Calculations with LDA (VWN) in FLEUR, one candidate at a time, are used to find which of 14 crystals that contain calcium has a band gap of 1.85 eV, within 0.10 eV. The structures were not relaxed with the same method: that step was done earlier with PBE.

The following table gives the known mean atomic mass of each candidate.

```
candidate         structure  mean atomic mass (u)
CaTi2SnO6            P4/mmm                    35
CaTi2PbO6            P4/mmm                    44
Ca2CdGe                Fmmm                    66
CaGa4                I4/mmm                    64
SrCaBr4                R-3m                    75
CaTiBePb2            P4/nmm                   102
Ca2MgF6               P-3m1                    24
Ca2ZrSnO6            P4/mmm                    39
CaMgPt6O8              Pm-3                    85
CaMgO2               P4/mmm                    24
CaSnO3     cubic perovskite                    41
Ca2ZrTiO6            P4/mmm                    32
CaIrS3                 Cmcm                    66
Ca6BiSbN2             Fm-3m                    60
```

Since earlier results for crystals that contain calcium show the band gap mostly falling as the mean atomic mass rises, we choose candidates with this in mind.

We start with Ca2ZrSnO6. The calculation gives 2.50 eV. The result is above the target. The next candidate should have a higher mean atomic mass, so we take CaTi2PbO6 (44 u) and obtain 1.80 eV. Since this crystal meets the target, the search is finished after two runs.